Runs with rev-vdW-DF2 in VASP 6.6.1 determine at which biaxial strain in the (100) plane the minimum optical phonon frequency of GeS (Pnma) comes to 45.79 cm⁻¹, within 0.50 cm⁻¹. The settings open to calculation are 0, +1.2, +2.4 and +3.6 %, and no others.

A first run at 0 % yields 39.80 cm⁻¹.

Run one, at the limit of the range, gave too low a value, which leaves the settings on one side. Of these, +1.2 % is next and yields 45.79 cm⁻¹. The result is within the tolerance, and the search stops.